Selection of crystals that contain bromine by band gap

Calculations with PBE in Quantum ESPRESSO 7.5 are used to search 12 crystals that contain bromine for a band gap of 2.85 eV, within 0.20 eV. One candidate is calculated at a time.

The candidates and their formation energy, as obtained in earlier calculations, are listed in the table below.

| candidate | formation energy (eV/atom) |
|---|---|
| RbBr (CsCl type) | -1.7935 |
| Ag4Br3Cl (Pm-3m) | -0.4023 |
| CsTlBrF (P4mm) | -1.7752 |
| Ta4PBr (P4mm) | -0.2666 |
| BaBrCl (P4/nmm) | -2.4654 |
| Cs2Pb2Br3Cl3 (Amm2) | -1.4988 |
| Cd4PTe2Br (Pmm2) | -0.4057 |
| VBrN (Cmmm) | -0.3972 |
| KSn2Br5 (I4/mcm) | -1.1297 |
| Au4Br2N3Cl (C2) | 0.8470 |
| NaAgBrCl (R3m) | -1.0755 |
| Mg2PBr (P3m1) | -0.9875 |

Within crystals that contain bromine, earlier results show a smaller band gap for most of those with a higher formation energy. This serves as a guide in choosing among the candidates.

Starting with Ta4PBr, the calculation yields a band gap of 0.00 eV.

The result lies below the target, so CsTlBrF is taken next because of its lower formation energy of -1.7752 eV/atom. It gives 2.78 eV.

This crystal meets the target of 2.85 eV within the tolerance and is the one sought.